Calculations with PBE in VASP are used to find the strain along [111] under uniaxial stress at which the volume per atom of SrSnO3 (cubic perovskite) equals 13.972 Å³ to within 0.010 Å³. The available settings are limited to -2, -1, 0, +1 and +2 %, and no runs are possible in between.

A first run at 0 % gives a value of 13.905 Å³.
Status: the value is too low. It is known that stretching a crystal usually gives it more volume. Setting +2 % lies on the side this indicates, and its result is 14.039 Å³.
A straight line through the two latest points meets the target near +1.0 %, so +1 % is chosen. Result: 13.972 Å³.
That meets the target of 13.972 Å³ within the set tolerance, so no further runs are needed.